Which biaxial strain in the (100) plane gives SnSiO4 (P2_1) an in-plane stress of 0.5 GPa, to within 0.1 GPa? We find out by calculating with PET-MAD-S 1.6 in UPET 0.3.1. We can only run calculations at -2, -1, +1 and +2 %, so those are the settings we have to work with.

At +2 %, our first calculation gives 1.1 GPa. Right now we are too high. Here the physics helps: more stretching needs more tensile stress. That points us to -1 %, which gives -0.5 GPa. The linear estimate from the last two runs puts the target at about +0.9 %. So we go to +1 %, the nearest setting we have, which gives 0.5 GPa. This one lands close enough to 0.5 GPa, inside the tolerance, and the search ends.